# Pressure required for a target lattice parameter a in PtIrGe2 (Pmn2_1)

The aim is to find the pressure at which the lattice parameter a of PtIrGe2 (Pmn2_1) reaches 3.60 Å, within 0.01 Å. This is determined from r2SCAN calculations in VASP. The available settings are limited to 0, 3, 6, 9 and 12 GPa.

Starting at 3 GPa, the result is 3.66 Å.

The next run uses 6 GPa and gives 3.64 Å. It was chosen because the value so far is too high and pressure usually shortens the lattice parameters.

From a straight line through the two latest points, the target lies at about 12.0 GPa. At 12 GPa, the nearest setting, the result is 3.60 Å.

This is within the tolerance, and the search ends here.